# Finding the strain along [110] under uniaxial stress that gives WMoN (I4_1md) a chosen uniaxial stress

Using PET-MAD-S 1.6 in UPET, we look for the strain along [110] under uniaxial stress at which WMoN (I4_1md) has a uniaxial stress of 6.0 GPa, give or take 0.6 GPa. Calculations are available only at the following settings: -2, -1, +1 and +2 %.

At −1 %, the first calculation gives −3.0 GPa. So far the result is too low, and more stretching needs more tensile stress. The search therefore moves to +1 %, on the side that corrects this, and obtains 3.2 GPa. A straight line through the last two runs reaches the target at about +1.9 %. The nearest setting available is +2 %, which gives 6.1 GPa. Since this is close enough to 6.0 GPa, within the tolerance, no further runs are needed. The search took three runs in total.

The following table gives each run from the steps above, in the order in which they were made.

| strain (%) | uniaxial stress (GPa) |
|---|---|
| −1 | −3.0 |
| 1 | 3.2 |
| 2 | 6.1 |